This study identifies, by calculation, the pressure required for the lattice parameter a of Zn4PbSe5 (I4/mmm) to equal 3.8775 Å within 0.0060 Å. All runs use MACE-MPA-0 as implemented in MACE. Runs are available exclusively at 0, 2, 4 and 6 GPa, and no intermediate settings were examined.

At 0 GPa, the first run returns 3.9978 Å. The result to date is too high. It is established that pressure usually shortens the lattice parameters, so the search continues with 4 GPa, for which a value of 3.9113 Å is obtained. A linear estimate based on the last two runs places the target near 5.6 GPa. The closest setting available is 6 GPa, which yields 3.8761 Å. As this matches 3.8775 Å within the tolerance, the procedure is complete after three runs.